For YAg (CsCl type), the maximum zone-centre vibration frequency should reach 211.3 cm⁻¹, give or take 3.0 cm⁻¹. The setting varied is the share of Y replaced by Sc, and each run uses PET-OMAD-S in UPET. Runs are available only at the following settings: 0, 25, 75 and 100 %.

The first calculation is done at 25 % and comes out at 167.2 cm⁻¹.

The value is below the target, and a single run cannot tell the direction. A second run at 100 % gives 212.7 cm⁻¹.

This is close enough to 211.3 cm⁻¹, so no further runs are needed.